We want the strain along [100] under uniaxial stress at which MnFeNiPt (Pmmm) has a mean nearest-neighbour distance of 2.6170 Å, with a tolerance of 0.0010 Å. Each run is a PBE calculation in GPAW 26.7.0. Runs can be done at -3, -1.5, 0, +1.5 and +3 %, and at no other setting.

Run 1 is at 0 % and gives 2.6296 Å. The next run uses -1.5 % and gives 2.6235 Å. This choice follows from two facts: the value so far is too high, and stretching a crystal usually moves its atoms apart. A straight line through the last two runs reaches the target at about -3.1 %. The nearest available setting is -3 %, and it gives 2.6176 Å. The value is close enough to the target of 2.6170 Å, so no further run is needed.